## Finding the share of V replaced by Ti at which VWN2 (Imm2) reaches a target density

We want a density of 11.22 g/cm³ for VWN2 (Imm2), within 0.04 g/cm³. The setting to change is the share of V replaced by Ti. All runs are MACE-MPA-0 calculations in MACE 0.3.16. The choice is limited to 0, 33.3, 66.7 and 100 %. A run at a setting in between is not possible.

We begin with 100 % and obtain 11.10 g/cm³. The first run already sat at an end of the range and came out too low. So the search can only move in one direction. We try 33.3 % next. It gives 11.46 g/cm³. A straight line through the last two runs reaches the target at about 78 %. The nearest available setting is 66.7 %. It gives 11.28 g/cm³. So none of the available settings works. The results for the neighbours 66.7 % and 100 % enclose 11.22 g/cm³, yet both lie outside the tolerance. The nearer one is 66.7 %, with 11.28 g/cm³. A straight line through both results reaches 11.22 g/cm³ near 78 %.